**Screening crystals of two elements for a target maximum zone-centre phonon frequency without LO shift**

There are 11 crystals of two elements. We need one with a maximum zone-centre phonon frequency without LO shift of 436.22 cm⁻¹ within 10.00 cm⁻¹. Each candidate is run separately with rVV10 in the unnamed code. Earlier calculations give the mean nearest-neighbour distance of each candidate:

| candidate | structure | mean nearest-neighbour distance (Å) |
|---|---|---|
| AuO2 | Fd-3m | 2.14 |
| MoSe2 | R3m | 2.57 |
| SnSe | Pnma | 2.81 |
| CoBr2 | CdI2 type | 2.61 |
| GaP | P6_3/mmc | 2.27 |
| YI | P-3m1 | 3.14 |
| ReTe2 | Pa-3 | 2.74 |
| ZrTe2 | CdI2 type | 2.94 |
| ThC | rock salt | 2.70 |
| HfS2 | Fd-3m | 2.57 |
| TaO2 | CdI2 type | 2.10 |

Earlier results for crystals of two elements show that a larger mean nearest-neighbour distance mostly goes with a lower maximum zone-centre phonon frequency without LO shift. This guides the choice.

ZrTe2 is calculated first and gives 203.64 cm⁻¹.

Below target. Next candidate: GaP, whose mean nearest-neighbour distance is smaller at 2.27 Å. Result: 430.24 cm⁻¹.

That matches the target of 436.22 cm⁻¹. This is the crystal sought.